Finding the biaxial strain in the (110) plane that gives CdSe (zinc blende) a chosen maximum zone-centre phonon frequency without LO shift

For CdSe (zinc blende), we search for the biaxial strain in the (110) plane that brings the maximum zone-centre phonon frequency without LO shift to 169.72 cm⁻¹, accepting any result within 0.50 cm⁻¹. All runs use PBEsol in the unnamed plane-wave code. Runs are available at -3, -2, -1 and 0 % and at no other settings.

The search opens with a run at 0 %, which gives 166.71 cm⁻¹. With the starting setting at the edge of what is available and its result below the target, the search can only proceed in one direction. It moves to -2 %, where the calculation returns 172.92 cm⁻¹. Drawing a straight line through the last two points puts the target near -1.0 %. We run the closest available setting, -1 %, and obtain 170.01 cm⁻¹. With this result inside the tolerance, we stop after three runs.